# Searching crystals of space group R3m for a wanted minimum direct gap

We're looking through 13 crystals of space group R3m for a minimum direct gap of 3.3 eV, with a tolerance of 0.1 eV. The minimum direct gap of each candidate is calculated with vdW-DF-cx in SIESTA as we go. The table below lists the volume per atom of each candidate, known from earlier calculations.

```
candidate   volume per atom (Å³)
MgCdSe2                   27.937
Mg5Zn3Se7S                25.274
Zn2SeS                    21.055
SiC                       10.578
ZrTiPb2O6                 13.352
MgZnTeSe                  27.625
Tl3AsS3                   26.043
MgPbS2                    28.669
LiAgCl2                   23.886
ScInN2                    15.108
LiAlSe2                   23.340
AlCdSbSe                  29.203
SnBiSbTe4                 33.258
```

Here is what guides the choice: among crystals of space group R3m, a larger volume per atom mostly goes with a smaller minimum direct gap, going by earlier results.

We start with Zn2SeS, whose minimum direct gap comes out as 1.6 eV. The result lies below the target. The next candidate therefore has a smaller volume per atom, namely ZrTiPb2O6 at 13.352 Å³, and gives 2.6 eV. This undershoots. The search turns to SiC, whose volume per atom is smaller at 10.578 Å³. The result is 3.2 eV. So this is the crystal we were looking for.